Picking one of the crystals of three elements by its density

The task: among 11 crystals of three elements, find one whose density is 11.991 g/cm³, within 0.400 g/cm³. We run r2SCAN in VASP for one crystal at a time.

For each candidate we already know the mean atomic mass. The table lists it.

```
candidate  structure  mean atomic mass (u)
NaSbO3          Pnma                    39
CsKCl2          Cmcm                    61
Cd5Te3Se2         Cm                   110
Pt3SiGe         Cmcm                   137
HfNiSi2       Pmn2_1                    73
TaRuN         P4/nmm                    99
HfTaGe        I4/mmm                   144
Ga5As4P         Imm2                    68
Na3InSe2        Pmmm                    57
Ca3PbSe4        Pmmm                    80
HfWC2          P-6m2                    97
```

Earlier results for crystals of three elements link the two properties: a higher mean atomic mass mostly comes with a higher density. This holds for crystals of three elements, and we use it to guide the choice.

First up is TaRuN, with a density of 13.655 g/cm³.

This is too high, so we go to a crystal with a lower mean atomic mass. That is Ca3PbSe4, with 80 u. Its result is 4.904 g/cm³.

Using a straight line through the last two results, we aim for a mean atomic mass near 95 u. The best match left is HfWC2, at 97 u. It gives 12.178 g/cm³.

The search is over after three runs: this crystal is the one we were looking for.